Among 14 crystals that contain phosphorus, I searched for a density of 6.0 g/cm³ within 0.1 g/cm³, running PET-MAD-S 1.6 in UPET 0.3.1 for one candidate at a time.

The mean atomic mass of each candidate is already known:

| candidate | structure | mean atomic mass (u) |
|---|---|---|
| MgRh6P4 | P-6m2 | 69.6 |
| K2Ge2SbP | P3m1 | 62.7 |
| Ca3Ag3SbP2 | P-62m | 69.7 |
| AlGa2In3P6 | P3m1 | 58.1 |
| BeSnP2 | I-42d | 47.4 |
| B6AsP5 | Cm | 24.6 |
| Cs2AuPCl6 | P4/mmm | 70.6 |
| NaLaZn2Cd2P4 | Pm | 64.1 |
| GaIn2P3 | P3m1 | 65.4 |
| RbPb2PBr2 | P-6m2 | 115.1 |
| Al2Ga4P3N3 | Pm | 39.0 |
| InPS2 | P-6m2 | 52.5 |
| Cu4SiSn3P8 | C2 | 55.4 |
| Al8Bi4AsP3 | R3m | 76.2 |

Previous results for crystals that contain phosphorus say that a higher mean atomic mass mostly means a higher density, at least within this group. The search relies on that.

Al2Ga4P3N3 first: 4.3 g/cm³. That is below target. Next is GaIn2P3, with a higher mean atomic mass of 65.4 u. Result: 4.5 g/cm³. Below target, so the next candidate has a higher mean atomic mass: Al8Bi4AsP3 at 76.2 u. It gives 4.8 g/cm³. Since the value is too low, a higher mean atomic mass is needed. RbPb2PBr2, with 115.1 u, gives 5.9 g/cm³. This crystal meets the target within the tolerance. Total: four runs.